# The formation energy of Y3Al3In2N8 (Cm) as a function of share of Al replaced by Ga, with a search for a target value

The question is which share of Al replaced by Ga brings the formation energy of Y3Al3In2N8 (Cm) to -0.6733 eV/atom within 0.0200 eV/atom. I calculate this with PBEsol in the unnamed plane-wave code. Runs were possible only at 0, 33.3, 66.7 and 100 %, so the answer is limited to these settings.

Starting at 33.3 %, I get -0.8414 eV/atom.

Too low so far. Since a single run does not fix the direction, I run at 66.7 % as well and get -0.7344 eV/atom.

From a straight line through the last two points, the target should lie at about 86 %. The closest setting I can use is 100 %, and it gives -0.6197 eV/atom.

I could not find a setting within the tolerance. 66.7 % and 100 % are adjacent settings whose results bracket -0.6733 eV/atom, yet both miss it. 100 % comes closest, at -0.6197 eV/atom. Interpolating linearly between them puts the target at about 84 %.